To find the biaxial strain in the (0001) plane that brings the mean nearest-neighbour distance of Cr3Co3Ir2 (P-6m2) to 2.4580 Å (within 0.0005 Å), I ran a series of LDA calculations with the unnamed plane-wave code. The choice is limited to -0.8, 0, +0.8 and +1.6 %, so any answer has to be one of those.

The first run, at −0.8 %, gives 2.4529 Å.

At this point the result is too low. The physics helps here: stretching a crystal usually moves its atoms apart. So 0 % is the sensible next step, and it returns 2.4582 Å.

That is within the tolerance, so the search stops here.

For exactly 2.4580 Å, interpolation between the runs gives about −0.030 %.